For YZrPt4 (F-43m), the lattice parameter a depends on pressure. Which value gives 7.56 Å, within 0.01 Å? optB86b-vdW calculations in VASP decide. Only a limited set of settings is available. It consists of 0, 5, 10 and 15 GPa.

The search begins at 5 GPa, with a result of 7.50 Å.

We know that pressure usually shortens the lattice parameters. The current value is too low. This points to 0 GPa as the next setting. The result is 7.56 Å.

This is within the tolerance. The search ends.